### Crystals that contain magnesium screened for a target bulk modulus

Which of 9 crystals that contain magnesium has a bulk modulus of 67 GPa, within 3 GPa? The bulk modulus is calculated with PBEsol in VASP, one candidate at a time.

The formation energy of each candidate, taken from earlier calculations, is listed below.

| candidate | formation energy (eV/atom) |
|---|---|
| BaMgSi (P4/nmm) | -0.4352 |
| Mg3ZnGe2O8 (P-3m1) | -2.1607 |
| Li2MgIn (Heusler) | -0.2508 |
| MgAl2O4 (R3m) | -3.0442 |
| MgScAg2 (Heusler) | -0.3015 |
| MgZnSe2 (R3m) | -0.9216 |
| Mg5Cd (P-62m) | -0.0490 |
| LiMgCdPd (F-43m) | -0.4525 |
| MgAgSb (half-Heusler) | -0.2555 |

Among crystals that contain magnesium, earlier results indicate that a higher formation energy mostly goes with a lower bulk modulus. The choice of candidates was guided by this. The search begins with MgScAg2, which gives 83 GPa. Too high. Next is Mg5Cd, whose formation energy is higher (-0.0490 eV/atom). Result: 42 GPa. A straight line through the last two results puts the target at a formation energy of about -0.2030 eV/atom. Of those left, Li2MgIn comes nearest (-0.2508 eV/atom) and gives 33 GPa. The result for Li2MgIn moved away from the target, against the rule of thumb. The formation energy is therefore not all that counts. The search is continued. To raise the value, MgAgSb is calculated (formation energy -0.2555 eV/atom, lower): 67 GPa. The crystal sought is therefore this one. No further candidates were examined.